A mean nearest-neighbour distance of 1.869 Å, to within 0.010 Å, is sought among 10 crystals that contain oxygen. One candidate at a time is calculated with r2SCAN in VASP.

For each candidate, the mean atomic mass is available in advance, as shown below.

| candidate | mean atomic mass (u) |
|---|---|
| HfTi3O8 (P2) | 37.51 |
| Ba3HfSnO7 (I4mm) | 68.43 |
| Ta2O5 (C2/m) | 63.13 |
| Cd3Cu4O7 (Imm2) | 50.24 |
| BaSrPb2O6 (Pmma) | 73.53 |
| Sr3Mn2O7 (I4/mmm) | 40.39 |
| ZnCdCu2O4 (Pm) | 46.11 |
| LaLu5Al2O12 (Cm) | 62.99 |
| Zn3CdSi2Ge2O12 (P1) | 35.10 |
| HfGeO3 (cubic perovskite) | 59.82 |

In earlier results for crystals that contain oxygen, the mean atomic mass and the mean nearest-neighbour distance mostly rise together: a higher mean atomic mass is accompanied by a larger mean nearest-neighbour distance. The choice of candidates follows this trend. For Cd3Cu4O7, the first candidate, a mean nearest-neighbour distance of 2.013 Å is calculated. As the value lies above the target, Zn3CdSi2Ge2O12 is selected, having a lower mean atomic mass of 35.10 u. It gives 1.860 Å. This crystal is accordingly taken as the one that was looked for, and no further crystals are examined.